Searching crystals that contain nickel for a target density

Among 15 crystals that contain nickel, we look for a density of 3.5 g/cm³, within 0.3 g/cm³. One candidate at a time, PBEsol calculations in the unnamed plane-wave code give the density. Below, each candidate comes with its known mean atomic mass.

| candidate | structure | mean atomic mass (u) |
|---|---|---|
| NiSn | Pnma | 88.7 |
| Ni2Pt2SiGe | P4mm | 101.4 |
| Ni4SiGe3 | Cm | 60.1 |
| SrNiCuAs2 | I-4m2 | 71.9 |
| Ni3SO6 | R3 | 30.4 |
| NiAg2PtRu4 | P4/mmm | 109.2 |
| Co3Ni4Pd8Pt | R3m | 91.1 |
| SrNiS2O | Cmcm | 45.3 |
| NiAu2Pd3Sn2 | Pmm2 | 126.2 |
| Fe2Co3Ni2Pt | Pmmm | 75.1 |
| Ga4Ni3 | C2/m | 65.0 |
| DyNiSb | half-Heusler | 114.3 |
| NiPd | P4/mmm | 82.6 |
| Na4AlGaNi2F14 | C2/m | 26.0 |
| Ni3Au2 | R-3m | 114.0 |

For crystals that contain nickel, earlier results link a higher mean atomic mass to a higher density in most cases, and we pick candidates accordingly.

We start with Ni2Pt2SiGe, which gives 13.0 g/cm³.

Since the value is too high, we try Na4AlGaNi2F14, which has a lower mean atomic mass (26.0 u). It gives 3.6 g/cm³.

This is the crystal we look for, and no further candidates are needed.